## Choosing among crystals that contain gallium by maximum zone-centre phonon frequency without LO shift

Which crystal has a maximum zone-centre phonon frequency without LO shift of 328.06 cm⁻¹, within 20.00 cm⁻¹? There are 10 crystals that contain gallium to choose from. We calculate the maximum zone-centre phonon frequency without LO shift for one at a time, with MACE-MPA-0 in MACE 0.3.16.

Each candidate comes with a known mean atomic mass, shown in the table.

\begin{tabular}{lrr}
\hline
candidate & structure & mean atomic mass (u) \\
\hline
Lu2AlGaS5O & Cm & 62.29 \\
Ga2Co3Ag3 & Pmmm & 79.98 \\
V3Ga2Fe3C2 & P-4m2 & 48.38 \\
La3Eu3Ga2O10 & Fmm2 & 65.11 \\
ScGa2InO6 & Cm & 39.52 \\
YGa2N3 & P-3m1 & 45.06 \\
Ga3In5Au4 & P-43m & 130.93 \\
GaTlP2 & R3m & 84.01 \\
Al2Ga2SbAs3 & Pm & 67.49 \\
Al3GaInN5 & R3m & 33.55 \\
\hline
\end{tabular}

To choose, we look at earlier results for crystals that contain gallium. There, a lower maximum zone-centre phonon frequency without LO shift mostly goes with a higher mean atomic mass.

The search begins with La3Eu3Ga2O10, which gives 591.46 cm⁻¹. The value exceeds the target. Next is GaTlP2, with a higher mean atomic mass, namely 84.01 u. The calculation gives 339.83 cm⁻¹. So this is the crystal we wanted. The search took two runs.